Which share of N replaced by Se gives Zr4HfTiN6 (Cm) a density of states near the Fermi level of 0.323 states/eV per atom, within 0.005 states/eV per atom? To find out, we calculate the density of states near the Fermi level with PBE in the unnamed code at several settings. We can carry out runs at 0, 5.56, 8.33 and 16.67 % and at no other settings.

Starting at 0 %, we find 0.300 states/eV per atom.

An extreme setting was used first, and it produced a value below what we want. The search can only go one way from there. The next run, with 5.56 %, gives 0.325 states/eV per atom.

This result lies within the tolerance, which completes the search.

For exactly 0.323 states/eV per atom, interpolation between the runs suggests a setting of about 5.12 %.